**A search over crystals of space group I4/m for a set formation energy**

Exercise: which of 11 crystals of space group I4/m has a formation energy of -3.25 eV/atom, within 0.10 eV/atom? The formation energy is calculated with PBEsol in GPAW, one candidate at a time. We already know the mean nearest-neighbour distance of every candidate from earlier calculations. The values are as follows.

| candidate | mean nearest-neighbour distance (Å) |
|---|---|
| Sr2HfRuO6 | 2.108 |
| CdSn4Se5 | 2.871 |
| Mg5TeSe4 | 2.683 |
| Ni4Mo | 2.502 |
| Sn5TeS4 | 2.781 |
| Sc4InN5 | 2.188 |
| Lu2ScAlO6 | 1.967 |
| Sr2TiRuO6 | 2.088 |
| Ni4W | 2.505 |
| Sr2ZrRuO6 | 2.109 |
| Ca2ScVO6 | 2.000 |

What do earlier results tell us? For crystals of space group I4/m, the formation energy is mostly higher when the mean nearest-neighbour distance is larger. We pick candidates with this in mind. First we calculate Sr2HfRuO6. This gives -2.64 eV/atom. We are too high. A crystal with a smaller mean nearest-neighbour distance should help. Lu2ScAlO6 has 1.967 Å and gives -3.30 eV/atom. This crystal is the one we were looking for.